The target is a density of 10.54 g/cm³ for Cu2AgPd (P4/mmm), with a tolerance of 0.01 g/cm³. We vary the biaxial strain in the (001) plane and compute each setting with PBEsol in VASP 6.6.1. Runs are possible only at -1.5, -0.75, 0, +0.75 and +1.5 %, and the search therefore stays within this set.

At 0 %, the first calculation yields 10.51 g/cm³.

The current value is too low. Since stretching a crystal usually lowers its density, the search moves to -0.75 %, which gives 10.54 g/cm³. This lies within the tolerance, and the search ends after two runs.